The target is a lattice parameter c of 23.42 Å for ReMoS4 (P-3m1), with a tolerance of 0.02 Å. The setting to be varied is the pressure. All runs use LDA in SIESTA. Calculations are available only at the following settings: 0, 0.5, 1 and 2 GPa.

At 0 GPa, the starting point, the value is 23.52 Å. So far the result is too high. It is known that pressure usually shortens the lattice parameters. The search therefore moves to 1 GPa. The value there is 23.31 Å. A straight line through the two latest results suggests about 0.48 GPa. Since 0.5 GPa is the nearest setting, we run there. It gives 23.41 Å. This is within the tolerance. No further run is needed.

The table gives every run from the steps above. Rows follow the order of calculation.

```
pressure (GPa),c (Å)
0,23.52
1,23.31
0.5,23.41
```